## Finding the pressure that gives NbN (rock salt) a chosen Fermi velocity

For NbN (rock salt), the Fermi velocity depends on the pressure. We look for the setting that gives 8.37 ×10⁵ m/s, within 0.01 ×10⁵ m/s, using r2SCAN in VASP. Only a fixed set of settings can be run: 0, 1.5, 3 and 4.5 GPa.

We start at 0 GPa. The result is 8.25 ×10⁵ m/s. The opening run, at one extreme of the settings, fell short of the target. Because of this, only settings on one side are left. We try 3 GPa next and obtain 8.33 ×10⁵ m/s.

A straight line through the last two runs reaches the target at about 4.5 GPa. The nearest available setting is 4.5 GPa, which gives 8.37 ×10⁵ m/s. The result lies within the tolerance, so no further runs are needed.